**Finding the share of Fe replaced by Mn that gives LaFeSi (P4/nmm) the wanted density**

At what share of Fe replaced by Mn does the density of LaFeSi (P4/nmm) come to 6.24 g/cm³, to within 0.01 g/cm³? I looked for it with PBEsol, run in the unnamed code. Any run would have to use one of 0, 25, 50, 75 and 100 %.

The first run, at 50 %, gives 6.33 g/cm³. The value is above the target. With a single run the direction is unclear, so I tried 0 %. That gives 6.44 g/cm³. From the last two runs, a linear estimate gives about 91 %. The closest available choice is 100 %. The result there is 6.24 g/cm³. That result meets the target within the tolerance. No further runs are needed.